Matching a wanted minimum direct gap within crystals that contain zinc

Which of 16 crystals that contain zinc has a minimum direct gap of 2.759 eV, within 0.200 eV? The minimum direct gap is calculated with HSE06@PBE in GPAW, one candidate at a time. All structures were first relaxed with PBEsol. The calculations here used those structures.

Each candidate is listed below with its known mean atomic mass.

```
candidate          mean atomic mass (u)
Zn2SiGeN4 (P2_1)                   35.9
Zn3Te2Se (Imm2)                    88.4
Zn3Te2Se (I-4m2)                   88.4
ZnO (P4_2/mnm)                     40.7
Zn8SeS7 (P3m1)                     51.7
ZnPbS2 (P-4m2)                     84.2
Na2ZnSnO4 (C2/m)                   36.8
BaZnC2O6 (R-3m)                    32.3
Zn6Te3SeS2 (P31m)                  76.5
Mg5Zn2O7 (C2/m)                    26.0
ZnCdO2 (Pmn2_1)                    52.4
SrZnO2 (Pnma)                      46.2
ZnCdSi2Se6 (R3)                    70.8
Zn2HgSe3 (Imm2)                    94.7
ZnCd3Te2Se2 (Pm)                  102.0
Mg3ZnO4 (Pmmm)                     25.3
```

In earlier results for crystals that contain zinc, the mean atomic mass and the minimum direct gap mostly move in opposite directions. A higher mean atomic mass thus points to a smaller minimum direct gap. This guides the choice.

For Mg5Zn2O7, the first candidate, the minimum direct gap is 5.341 eV. This lies above the target. We therefore try ZnCdSi2Se6, whose mean atomic mass is higher, at 70.8 u. Its result is 1.302 eV. A linear estimate from the last two results points to a mean atomic mass near 54.6 u. The closest remaining candidate is ZnCdO2 (52.4 u). Its result is 1.558 eV. The result is too low. We turn to a lower mean atomic mass and choose BaZnC2O6 (32.3 u). It yields 5.187 eV. By a straight line through the last two results, the target needs a mean atomic mass of about 45.7 u. We pick SrZnO2, whose mean atomic mass of 46.2 u is closest. It gives 3.969 eV. The last two results suggest, on a straight line, a mean atomic mass of about 60.0 u. So Zn8SeS7 comes next, with 51.7 u. It gives 2.754 eV. The crystal matches the target within the tolerance. The search ends.